Which of 10 crystals that contain nitrogen has a band gap of 4.6 eV (tolerance 0.2 eV)? Candidates are evaluated sequentially with RPBE in Quantum ESPRESSO 7.5. All structures had been relaxed with PBEsol prior to these calculations. The following table lists the known mean atomic mass of each candidate.

```
candidate         mean atomic mass (u)
Ti3V2CN4 (R3m)                    31.4
Si2CN4 (Aea2)                     17.7
Si3Ge3N8 (R3)                     29.6
Si3Ge3N8 (Pm)                     29.6
ZrHf2WN4 (P-3m1)                  86.0
TaVN2 (P-6)                       65.0
HfNbN2 (P-6m2)                    74.9
GaInAsN (Pmc2_1)                  68.4
Si2GeN4 (P2_1/m)                  26.4
ScGa2InN4 (P1)                    44.4
```

Earlier results for crystals that contain nitrogen show that a higher mean atomic mass mostly accompanies a smaller band gap. This trend guides the choice of candidates.

1. The first candidate, GaInAsN, gives a band gap of 0.0 eV.
2. The value falls short of the target. Si2CN4, whose mean atomic mass is lower at 17.7 u, is calculated next. It gives 4.5 eV.

This crystal is therefore identified as the one sought, and no further candidates are examined.